In search of the right biaxial strain in the (110) plane: the strain normal to the plane of LaYCu2Sb4 (P4mm)

Calculations with SevenNet-l3i5, performed in SevenNet, are used to locate the biaxial strain in the (110) plane at which LaYCu2Sb4 (P4mm) has a strain normal to the plane of 2.7 %, within 0.2 %. Within this study, a crystal can be computed at -2.4, -1.2, +1.2 and +2.4 % only.

An initial run is made at -1.2 %, and it gives 1.2 %.

It is well established that a crystal that is stretched in a plane usually gets thinner across it. As the current result was too low, the setting -2.4 % was the sensible next choice, and it returned 2.6 %. That is close enough to the target of 2.7 %, so the search stops after two runs.